The density of CdS (wurtzite) was to be brought to 4.851 g/cm³, within 0.008 g/cm³, by choice of the biaxial strain in the (10-10) plane. The runs used PBEsol in SIESTA. Runs were possible only at the following settings: -2, -1, 0, +1 and +2 %.

At +2 %, the first run gave 4.737 g/cm³. Because stretching a crystal usually lowers its density and the value so far was too low, the setting 0 % was tried next. It gave 4.816 g/cm³. From the last two runs, a linear estimate pointed to about -0.9 %. At -1 %, the nearest setting available, the result was 4.855 g/cm³. This was within the tolerance, and the search ended after three runs.